The aim of this series of runs is to find the biaxial strain in the (100) plane at which the density of Ti2N (I4_1/amd) reaches 4.946 g/cm³, within 0.005 g/cm³. Each run is a PBEsol calculation in GPAW 26.7.0. Because runs are possible only at -1.5, -1, -0.5 and 0 %, any setting outside this list lies beyond what the data set can address.

The initial run is made at 0 % and gives 4.909 g/cm³.

The result up to here was too low. Given that stretching a crystal usually lowers its density, the appropriate next setting was -0.5 %, and it gave 4.945 g/cm³. As this lies within the tolerance of the target, the search ended at this point.